The aim is to find the pressure at which GaInGe2Te5 (P3m1) reaches a volume per atom of 28.05 Å³, to within 0.10 Å³. We use rVV10 calculations, run in the unnamed plane-wave code. The workflow supports runs at 0, 1, 2 and 3 GPa and at no other settings.

Our first run is at 1 GPa and gives 28.93 Å³. So far the result is too high. We know that pressure lowers the volume per atom, and that points the search toward 2 GPa. The run with 2 GPa gave 28.27 Å³. The direction was right, the distance too short. A run further along at 3 GPa gives 27.69 Å³. This one does not resolve. The target, 28.05 Å³, falls between the results for the neighbouring settings 2 GPa and 3 GPa, and both are outside the tolerance. 2 GPa is the closer of the two, giving 28.27 Å³. A straight-line estimate places the target at about 2.4 GPa.

Below is the full list of runs described so far, in the order in which they were made.

```
pressure (GPa),volume per atom (Å³)
1,28.93
2,28.27
3,27.69
```